Setting the biaxial strain in the (0001) plane to obtain a given band gap for Ga3InSe3S (P3m1)

The aim is to find the biaxial strain in the (0001) plane that brings the band gap of Ga3InSe3S (P3m1) to 1.62 eV within 0.05 eV. We calculate this with HSE06@PBE in GPAW 26.7.0. We use crystal structures that were previously relaxed with PBE+D3(BJ). We compute this quantity only at -2, -1, 0, +1 and +2 %.

At +1 %, the calculation yields 1.16 eV. This is too low, and a single run does not show which way to go, so we add a second run at +2 %, which gives 0.89 eV. The straight line through the two most recent points crosses the target at roughly -0.7 %. Running at -1 %, as close as the settings allow, gives 1.65 eV. With this value inside the tolerance around the target of 1.62 eV, the search concludes.